# Tuning the effective hole mass of TiSiO4 (Cmmm) by biaxial strain in the (001) plane

The biaxial strain in the (001) plane is sought at which the effective hole mass of TiSiO4 (Cmmm) comes to 2.102 mₑ, to within 0.020 mₑ. Runs use PBE with the unnamed plane-wave code. The answer is limited to the computed settings, which are -1, -0.5, 0, +0.5 and +1 %.

Starting at 0 %, the run gives 1.938 mₑ. Since the result falls short of the target and a single run cannot show the direction, -1 % is tried next. The result is 1.723 mₑ. Since the last step led away from the target, the search turns to +0.5 %. The result is 2.015 mₑ. The last two results, joined by a straight line, point to about +0.95 %. At +1 %, the nearest setting, the result is 2.110 mₑ. The result meets the target of 2.102 mₑ within the tolerance. The search is complete.